Among 8 sheets that contain sulfur, one with an interlayer binding energy of 0.068 J/m², within 0.004 J/m², was sought. Each candidate was calculated in turn with LDA in VASP 6.6.1. The layer spacing of each candidate was known from earlier calculations and is listed below.

| candidate | form | layer spacing (Å) |
|---|---|---|
| NbSeS | turned 180°, Se over a hollow | 5.907 |
| WS2 | parallel, S over W | 6.069 |
| ZrSeS | turned 180°, Se over S | 6.391 |
| WSeS | turned 180°, S over a hollow | 6.381 |
| GaInS2 | turned 180°, S over a hollow | 7.745 |
| ZrS2 | parallel, S over S | 6.199 |
| SnS2 | parallel, S over S | 6.579 |
| MoTeS | turned 180°, S over Te | 7.136 |

In earlier results for sheets that contain sulfur, those with a larger layer spacing mostly had a lower interlayer binding energy, and this trend guided the search.

1. The first calculation, for ZrS2, gave an interlayer binding energy of 0.110 J/m².
2. Being too high, this pointed to a crystal with a larger layer spacing. The choice was ZrSeS, with 6.391 Å, and it gave 0.113 J/m².
3. The result for ZrSeS moved away from the target, against the rule of thumb, so the layer spacing was not all that mattered. The search continued. Since the value was too high, SnS2 was calculated next, as its layer spacing of 6.579 Å was larger. The result was 0.066 J/m².

This crystal satisfied the target within the tolerance, and no further candidates were checked.